## Finding the biaxial strain in its plane that gives GeS (single layer) a chosen minimum direct gap

The aim is to find the biaxial strain in its plane at which GeS (single layer) has a minimum direct gap of 1.925 eV, to within 0.020 eV. Each trial setting is calculated with LDA (VWN) using FLEUR MaX-R8.1. The crystal structures used here had been relaxed beforehand with PBE. Runs are available at -3, -1.5, 0, +1.5 and +3 % and at no other settings.

Starting at 0 %, we get a result of 1.800 eV. Since the result is below the target and one run gives no direction, we add a run at −1.5 %, which yields 1.685 eV.

Drawing a straight line through the last two points puts the target near +1.6 %. We run the closest available setting, +1.5 %, and obtain 1.911 eV. This is within the tolerance, so the search is complete.